Here I looked for the biaxial strain in the (0001) plane that gives GaN (wurtzite) a band gap of 1.78 eV, allowing a deviation of 0.02 eV. All runs used PBE in FLEUR MaX-R8.1. One thing to be aware of is that the setting cannot be varied freely. Runs are possible at -2, -1, 0, +1 and +2 % and at no other values.

Starting at 0 %, the value is 1.73 eV. This is below the target. With only one point it is not clear in which direction to move, so I tried −2 % next, which gives 1.81 eV. A straight line through the last two runs reaches the target at about −1.2 %. The nearest setting available is −1 %, which gives 1.77 eV. That is close enough to 1.78 eV, so no further runs were needed.